We looked for a crystal among 11 crystals of space group Pmmm that contain platinum whose volume per atom is 11.23 Å³, with a tolerance of 0.20 Å³. Each candidate was calculated in turn with EAM in LAMMPS. The table below lists the mean atomic mass of each candidate, which we already know.

<table>
<tr><th>candidate</th><th>mean atomic mass (u)</th></tr>
<tr><td>Ni2PdPt</td><td>105</td></tr>
<tr><td>Fe3Ni8Pt</td><td>69</td></tr>
<tr><td>Fe3Pd4Pt</td><td>99</td></tr>
<tr><td>FeCoNi2Pt4</td><td>127</td></tr>
<tr><td>Co2PdPt</td><td>105</td></tr>
<tr><td>Fe2CoNi4Pt</td><td>75</td></tr>
<tr><td>Fe2CoNi2Pd2Pt</td><td>87</td></tr>
<tr><td>Fe2Ni2CuPt3</td><td>110</td></tr>
<tr><td>NiPtW2</td><td>155</td></tr>
<tr><td>Ag3Pt</td><td>130</td></tr>
<tr><td>Co2Ni4PdPt</td><td>82</td></tr>
</table>

Among crystals of space group Pmmm that contain platinum, earlier results show that a larger volume per atom is mostly found where the mean atomic mass is higher. This guided our choice.

1. First we calculated Fe2CoNi2Pd2Pt: 12.57 Å³.
2. Since this is too high, the next candidate should have a lower mean atomic mass. We chose Fe3Ni8Pt (69 u) and got 11.23 Å³.

This crystal fits the target of 11.23 Å³, and the search ends after two runs.